### Selection of a crystal from crystals of space group P3m1 by its density

Among 11 crystals of space group P3m1, a crystal with a density of 4.75 g/cm³, within 0.30 g/cm³, is sought. Calculations with PBE in Quantum ESPRESSO 7.5 are carried out for one candidate after another. The following table gives the known mean atomic mass of each candidate.

```
candidate  mean atomic mass (u)
W3MoN4                       88
GaAlP2                       40
Si2GeC3                      27
CoHgAsBr                    104
WGeC2                        70
TiSi5C6                      22
K2NaNb3S9                    45
NiPdSi                       64
SiSnC2                       43
InB2PN2                      33
HfTiN2                       64
```

Among crystals of space group P3m1, a higher mean atomic mass has mostly been found together with a higher density in earlier results, and the selection was guided accordingly.

First, HfTiN2 is calculated, giving a density of 9.86 g/cm³. Since the value is too high, a candidate with a lower mean atomic mass is chosen. TiSi5C6 (22 u) gives 3.30 g/cm³. A straight line through the last two results puts the target at a mean atomic mass of about 31 u. Of the remaining candidates, InB2PN2 comes closest with 33 u, and it gives 4.81 g/cm³. The target of 4.75 g/cm³ is matched within the tolerance by this crystal, and the search was closed after three runs.